The aim is to find, among 10 crystals of three elements, a crystal whose minimum direct gap comes to 2.36 eV within 0.20 eV. The minimum direct gap of one candidate at a time is calculated with mBJ in VASP. Structural relaxation was done in a separate, earlier step with PBEsol, and the values here were computed on the resulting structures.

The table below gives the mean atomic mass of each candidate, which was already known before the search began.

| candidate | mean atomic mass (u) |
|---|---|
| YNbO4 (P2/c) | 41 |
| Mg3ZnSe4 (R-3m) | 57 |
| LaAlO3 (R-3c) | 43 |
| YPO4 (I4_1/amd) | 31 |
| TiMnO3 (R3c) | 30 |
| Mg3Zn5O8 (Cm) | 33 |
| Hg2SeS (Cm) | 128 |
| BiPO4 (Cmcm) | 51 |
| Ta3VO10 (P-4) | 54 |
| RhAgO2 (R-3m) | 61 |

The choice of candidates followed a trend seen in earlier results for crystals of three elements, where a higher mean atomic mass mostly comes with a smaller minimum direct gap.

Calculating Hg2SeS first yields a minimum direct gap of 0.34 eV. Since the value lies below the target, the search moves to a lower mean atomic mass and takes RhAgO2 (61 u), which yields 1.13 eV. The result is too low. A crystal with a lower mean atomic mass is chosen next, namely LaAlO3, with 43 u, and the calculation gives 4.55 eV. According to a linear estimate based on the last two results, a mean atomic mass of about 55 u should meet the target. Of the remaining candidates, Ta3VO10 lies closest at 54 u, and the calculation returns 3.17 eV. A straight line through the last two results puts the target at a mean atomic mass of about 60 u. Of the candidates left, Mg3ZnSe4 comes closest, with 57 u, and gives 2.34 eV. The search ends with Mg3ZnSe4, whose value of 2.34 eV meets the target after five runs in total.